### Finding the pressure that gives NiPdPt2Si4 (Pm) a chosen change in volume per atom

For NiPdPt2Si4 (Pm), the question is at which pressure the change in volume per atom reaches -4.056 %, within 0.200 %. Calculations with MACE-MPA-0 in MACE answer it one run at a time. It helps to keep in mind that the calculations cover just 4, 8, 12 and 16 GPa, and nothing beyond these settings.

A first calculation at 4 GPa yields -2.270 %.
The first run already used a setting at one end of the available range, and its result came out too high. That leaves only settings on one side to try, so the next run uses 12 GPa. It gives -5.814 %.
The last two points, joined by a straight line, suggest about 8.0 GPa. So the next run is at 8 GPa, the nearest setting, with a result of -4.178 %.
This result is within the tolerance, which brings the search to an end.